### Searching crystals that contain ruthenium for a target maximum zone-centre phonon frequency without LO shift

The search covers 8 crystals that contain ruthenium. The goal is a maximum zone-centre phonon frequency without LO shift of 652.7 cm⁻¹, within 20.0 cm⁻¹. One by one, candidates get a PET-OMat-S calculation in UPET 0.3.1. The mean nearest-neighbour distance of every candidate is already known from earlier calculations. Here they are.

```json
[
  {"candidate": "NiAg2Ru", "structure": "P4/mmm", "mean nearest-neighbour distance (Å)": 2.687},
  {"candidate": "TaRuN2", "structure": "P6_3/mmc", "mean nearest-neighbour distance (Å)": 2.181},
  {"candidate": "Ta2CoRu", "structure": "P4/mmm", "mean nearest-neighbour distance (Å)": 2.691},
  {"candidate": "NbV2RuO8", "structure": "C2/m", "mean nearest-neighbour distance (Å)": 1.966},
  {"candidate": "Ni2RuSi6", "structure": "P-3m1", "mean nearest-neighbour distance (Å)": 2.368},
  {"candidate": "HfTiRu3", "structure": "P4mm", "mean nearest-neighbour distance (Å)": 2.655},
  {"candidate": "Co2RhRu2", "structure": "R3m", "mean nearest-neighbour distance (Å)": 2.572},
  {"candidate": "Ru2SiSn", "structure": "P-6m2", "mean nearest-neighbour distance (Å)": 2.593}
]
```

For crystals that contain ruthenium, earlier results point one way. When the mean nearest-neighbour distance is larger, the maximum zone-centre phonon frequency without LO shift is mostly lower. That helps decide which candidate to try.

The search begins with NiAg2Ru. The calculation gives 212.8 cm⁻¹.

That falls short. Next is TaRuN2, whose mean nearest-neighbour distance is smaller at 2.181 Å. The calculation yields 650.9 cm⁻¹.

The answer is TaRuN2. Its result, 650.9 cm⁻¹, meets the target after two runs.